The task: find the pressure that gives Mg2SiO4 (I4/mmm) a lattice parameter c of 10.59 Å, within 0.01 Å. We use PBE in VASP. Only the settings 0, 2.5, 5 and 10 GPa are available for a run, and the search stays within them.

Starting at 0 GPa, we find 10.72 Å.

The current result is too high. Since pressure usually shortens the lattice parameters, the next run moves to 2.5 GPa, which gives 10.69 Å.

From a straight line through the last two points, the target lies at about 10.8 GPa. The nearest setting, 10 GPa, gives 10.59 Å.

With this value inside the tolerance, no further run is needed.